Bulk modulus among crystals of space group P-6m2

Among 11 crystals of space group P-6m2, the target is a bulk modulus of 51.94 GPa to within 3.00 GPa. Calculations use GFN1-xTB in tblite and treat one candidate at a time.

For each candidate, the volume per atom is known from earlier calculations:

```json
[
  {"candidate": "WSeS", "volume per atom (Å³)": 17.851},
  {"candidate": "BN", "volume per atom (Å³)": 9.248},
  {"candidate": "WMoSe2S2", "volume per atom (Å³)": 18.207},
  {"candidate": "NbWMo2S8", "volume per atom (Å³)": 17.160},
  {"candidate": "Ti3SeS2", "volume per atom (Å³)": 16.472},
  {"candidate": "BP", "volume per atom (Å³)": 15.901},
  {"candidate": "BAs", "volume per atom (Å³)": 17.345},
  {"candidate": "ZrWSe4", "volume per atom (Å³)": 21.287},
  {"candidate": "SiC", "volume per atom (Å³)": 11.663},
  {"candidate": "TaW3S8", "volume per atom (Å³)": 16.994},
  {"candidate": "SiSn", "volume per atom (Å³)": 27.406}
]
```

For crystals of space group P-6m2, earlier results indicate that the bulk modulus is mostly lower where the volume per atom is larger. The choice of candidates follows this trend. We start with BP: 75.55 GPa. That is too high, so a crystal with a larger volume per atom comes next: WMoSe2S2, with a volume per atom of 18.207 Å³. It gives 53.84 GPa. This value matches the target of 51.94 GPa within the tolerance, so the search ends with this crystal.